For CaCO3 (R-3c), the pressure is varied until the mean nearest-neighbour distance is 1.4824 Å within 0.0009 Å. All runs use LDA in CP2K. Runs are possible only at the following settings: 0, 2.5, 5 and 7.5 GPa.

The search starts at 0 GPa, with a result of 1.4939 Å. The current value is too high. It is known that pressure usually brings the atoms closer together. The next setting is therefore 2.5 GPa, giving 1.4875 Å. By a straight line through the last two runs, the target lies near 4.5 GPa. At 5 GPa, the nearest available setting, the result is 1.4818 Å. The result is within the tolerance, and the search stops.